## A search over crystals that contain lanthanum for a chosen elastic constant C11

Here the question is which crystal among 13 crystals that contain lanthanum reaches an elastic constant C11 of 277.60 GPa, within 9.00 GPa. We calculate the elastic constant C11 candidate by candidate with PBE in VASP. Earlier calculations already give the formation energy for each candidate, as listed in the following table.

| candidate | formation energy (eV/atom) |
|---|---|
| LaNbSi2O8 (I-4m2) | -2.794 |
| La3InC (Pm-3m) | -0.358 |
| La3InB (Pm-3m) | -0.180 |
| NaLaSO (P4/nmm) | -2.317 |
| RbLaCl4 (R-3m) | -2.299 |
| KLaSn2O6 (P4/mmm) | -2.112 |
| La2Se2S (P-6m2) | -1.810 |
| KLaZr2O6 (Fm-3m) | -3.112 |
| La4BiSb (I4mm) | -0.833 |
| LaPd2Sn (P4/mmm) | -0.660 |
| LaGaO3 (R-3c) | -2.677 |
| LaYGa2O6 (P-3m1) | -2.654 |
| La2ZnP2Te (P-6m2) | -1.048 |

The choice of candidates is guided by earlier results for crystals that contain lanthanum, in which a higher formation energy mostly comes with a lower elastic constant C11.

1. As a first candidate we take KLaSn2O6, which gives 262.28 GPa.
2. The result lies below the target. Following the rule of thumb, we pick a crystal whose formation energy is lower, namely RbLaCl4 (-2.299 eV/atom), and obtain 37.47 GPa.
3. The result for RbLaCl4 moved away from the target, against the rule of thumb, so the formation energy is not all that counts. We continue the search. Since we are below the target, the next candidate should have a lower formation energy. We choose KLaZr2O6, whose formation energy is -3.112 eV/atom, and get 318.86 GPa.
4. A straight line through the last two results puts the target at a formation energy of about -2.993 eV/atom. Nearest remaining: LaNbSi2O8 (-2.794 eV/atom), which gives 298.52 GPa.
5. From the last two results, a linear estimate gives a formation energy of roughly -2.467 eV/atom. Among the candidates left, NaLaSO is nearest with -2.317 eV/atom. The result is 120.49 GPa.
6. A straight line through the last two results puts the target at a formation energy of about -2.738 eV/atom. Of the candidates left, LaGaO3 is closest, at -2.677 eV/atom. It gives 278.66 GPa.

With this result the search is over, because this crystal is the one being sought.